The following runs, performed with r2SCAN in the unnamed code, seek the strain along [100] under uniaxial stress that brings the isotopically pure lattice thermal conductivity at 300 K of HfO2 (Pca2_1) to 9.95 W/(m K), with a tolerance of 0.10 W/(m K). Calculations are available only at the following settings: -0.5, 0, +0.5 and +1 %.

The initial setting is −0.5 %, and the corresponding result is 12.12 W/(m K). At the extreme setting used first, the value was too high. This leaves only the settings on one side to be tried. The run at +0.5 % gives 10.73 W/(m K). A linear estimate based on the last two results places the target near +1.06 %. The closest setting that can be used is +1 %, and it yields 9.96 W/(m K). The deviation from the target is within the tolerance, and the search stops here.